For Zn4S3O (Cm), the density depends on biaxial strain in the (010) plane. Which value gives 4.55 g/cm³, within 0.01 g/cm³? PBEsol+D3 calculations in SIESTA decide. Only a limited set of settings is available. It consists of -2.4, -1.2, 0, +1.2 and +2.4 %.

The search begins at -1.2 %, with a result of 4.60 g/cm³. Our value is too high. Because stretching a crystal usually lowers its density, the search moves toward +1.2 %. That run gives 4.49 g/cm³. Draw a straight line through the last two results. It hits the target at about -0.1 %. We run the nearest setting, 0 %, and get 4.55 g/cm³. It meets the tolerance. In total the search took three runs.

Here are the runs, in the order in which they were carried out.

| strain (%) | density (g/cm³) |
|---|---|
| -1.2 | 4.60 |
| 1.2 | 4.49 |
| 0 | 4.55 |